Calculations with PET-OMAD-S in UPET are used to search 10 crystals that contain titanium. The target is a longitudinal speed of sound of 8.635 km/s, with a tolerance of 0.200 km/s. One candidate is calculated at a time.

For every candidate, the mean atomic mass is already known. The table lists it.

| candidate | structure | mean atomic mass (u) |
|---|---|---|
| HfTiCN | Cm | 63.09 |
| TiMo | CsCl type | 71.91 |
| Lu3TiH8 | Pm-3m | 48.40 |
| Ti3Ta3Cu2Ru4 | P-3m1 | 101.49 |
| TiTaMo2 | Heusler | 105.18 |
| TiAl2WSn2 | Cc | 87.18 |
| Zr3Ti2VC6 | C2/m | 41.03 |
| Hf3TiN4 | P4/mmm | 79.92 |
| Mg3TiB8 | P6/mmm | 17.27 |
| HfTiW2O8 | Pmma | 60.17 |

For crystals that contain titanium, earlier results indicate that the mean atomic mass and the longitudinal speed of sound tend to move in opposite directions. This informs which candidate to try.

A first calculation, for TiTaMo2, gives a longitudinal speed of sound of 4.588 km/s. The value is too low. A lower mean atomic mass is called for, so Lu3TiH8 comes next (48.40 u). The result is 5.320 km/s. Too low. We move to a lower mean atomic mass and select Mg3TiB8, with 17.27 u. There the value is 10.941 km/s. The value is too high. A higher mean atomic mass is called for, so Zr3Ti2VC6 comes next (41.03 u). The result is 8.648 km/s. This is the crystal we were looking for.